Using VASP 6.6.1 with PBEsol, we search for the share of Ni replaced by Co at which the mean nearest-neighbour distance of AlNi (CsCl type) equals 2.4562 Å, allowing 0.0020 Å. Runs can be performed at 0, 25, 50, 75 and 100 %, but not at any intermediate setting.

At 0 %, the first result is 2.4787 Å.

Starting from an extreme setting, the first result came out too high. This leaves the settings on one side only, and the next run, with 50 %, yields 2.4640 Å.

A linear estimate from the last two results points to about 77 %, so we run at 75 % and obtain 2.4553 Å.

This matches the target of 2.4562 Å within the tolerance, so the search ends.